In this example we ask at which biaxial strain in the (0001) plane the density of CoCuSi4 (R-3m) reaches 4.581 g/cm³, within 0.010 g/cm³. We answer the question with calculations using PBEsol in GPAW. The calculations can be carried out only at the following settings: 0, +1.5, +3 and +4.5 %.

Our starting point is 0 %, which gives 4.833 g/cm³.

The value so far is too high. We know that stretching a crystal usually lowers its density, so the next setting to try is +1.5 %. It gives 4.749 g/cm³.

A linear estimate from the last two runs places the target near +4.5 %. The closest setting we can use is +4.5 %, and there the result is 4.576 g/cm³.

Since this value is close enough to the target of 4.581 g/cm³, the search is complete. It took three runs.